Which of 11 crystals that contain hafnium has a mean nearest-neighbour distance of 1.829 Å, within 0.020 Å? You calculate the mean nearest-neighbour distance for one candidate at a time with MACE-MPA-0 in MACE.

Here is the known mean atomic mass of each candidate.

```
candidate	structure	mean atomic mass (u)
Ca3Zr2HfO9	P-3m1	41.7
BaSr2Hf3O9	Cmmm	66.1
HfTiV2O8	C222	38.0
Hf3NbO8	Pm-3m	63.0
SrMgHfTiO6	Pmmm	43.4
ZrHfV2S8	P1	52.3
Ba3HfTi2O9	Cmmm	55.3
ZrHfNb2Si8	Imm2	56.7
ZrHfSn2O8	C2/m	52.9
Hf2SiSnO8	Cmmm	52.6
HfSi3O8	C2/m	32.6
```

The choice follows a trend from earlier results for crystals that contain hafnium. Where the mean atomic mass is higher, the mean nearest-neighbour distance is mostly larger as well.

1. SrMgHfTiO6 comes first, with a mean nearest-neighbour distance of 2.136 Å.
2. To bring the value down, you take HfSi3O8, with a lower mean atomic mass (32.6 u), and obtain 1.820 Å.

That matches the target of 1.829 Å, and the search ends after two runs.